For AuPd2 (Immm), we look for the shear strain between [100] and [010] at which the mean nearest-neighbour distance comes to 2.7631 Å within 0.0030 Å. All runs use r2SCAN and are done in the unnamed code. Runs can be done at 0, +2.25, +4.5 and +6.75 %, but not at any setting in between or beyond.

The first run, at +6.75 %, gives 2.7429 Å.

Starting at one end of the range gave a value below what we want. From here the search can only go one way, so we try +2.25 %. The result is 2.7873 Å.

From a straight line through the two latest results, the target should be reached at about +4.7 %. Running at +4.5 %, the nearest option, gives 2.7650 Å.

That falls close enough to 2.7631 Å, and the search is done.